# The minimum direct gap of crystals that contain silver and the closest match to a target

Among 13 crystals that contain silver, which one reaches a minimum direct gap of 2.297 eV within 0.060 eV? PBEsol calculations in GPAW 26.7.0 test one candidate at a time. The following table lists the formation energy for every candidate, taken from earlier calculations.

```
candidate   structure  formation energy (eV/atom)
Ag5I2Cl3         Immm                     -0.3610
LuZnAgP2         P3m1                     -0.6548
BaHfAg2O4        C2/m                     -1.9850
Ag2BrCl          Amm2                     -0.3732
K2InAgCl6       Fm-3m                     -1.3735
K2AgP            Cmcm                     -0.3467
AgAsF4         Pmn2_1                     -1.5515
Cs2AgSbBr6      Fm-3m                     -1.2262
Ag3AsS3           R3c                     -0.0924
ScAgSe2           R3m                     -1.0799
AlAgS2          I-42d                     -0.7611
AlCd2AgS4      Pmn2_1                     -0.7020
K4AgAuSbP          Cm                     -0.4172
```

Among crystals that contain silver, a higher formation energy has mostly gone with a smaller minimum direct gap in earlier results, and the search uses this as a guide. The calculation for AlAgS2 comes first and yields 1.786 eV. Too low, so the search moves to a lower formation energy. The choice is Cs2AgSbBr6, with -1.2262 eV/atom, which gives 1.827 eV. To raise the result, a crystal with a lower formation energy is taken: AgAsF4 (-1.5515 eV/atom). Its result is 2.237 eV. Its result meets the target of 2.297 eV within the tolerance, and the search among the crystals ends.